For Al5SbAs3P (Imm2), the biaxial strain in the (001) plane is varied until the mean nearest-neighbour distance equals 2.487 Å within 0.002 Å. Each run is a PBE calculation in VASP 6.6.1. Runs are available only at the following settings: -1.2, 0, +1.2 and +2.4 %.

Run 1 at -1.2 %: 2.476 Å. Value so far: too low. Known behaviour: stretching a crystal usually moves its atoms apart. Next setting: +1.2 %, result 2.497 Å. By a linear estimate, the target lies at about +0.1 %. Running at the nearest available setting, 0 %, gives 2.486 Å. The result meets the target of 2.487 Å within tolerance. The search ends after three runs.